**Adjusting the biaxial strain in the (0001) plane to obtain a chosen minimum direct gap for TiSiO4 (P6_3mc)**

To find out at which biaxial strain in the (0001) plane the minimum direct gap of TiSiO4 (P6_3mc) equals 4.130 eV to within 0.004 eV, a series of PBEsol calculations was run in ABINIT 10.8.3. Only the settings -0.5, 0, +0.5 and +1 % were available for the runs.

I started with a run at 0 %, which gives 4.103 eV. The result is below the target, but with only one run it is not clear in which direction to change the setting, so I ran a second calculation at +0.5 %, giving 4.074 eV. According to a straight line through the last two points, the target lies at about -0.47 %. The nearest setting that can be used is -0.5 %, which gives 4.129 eV. This is close enough to the target of 4.130 eV, so the search ended after three runs.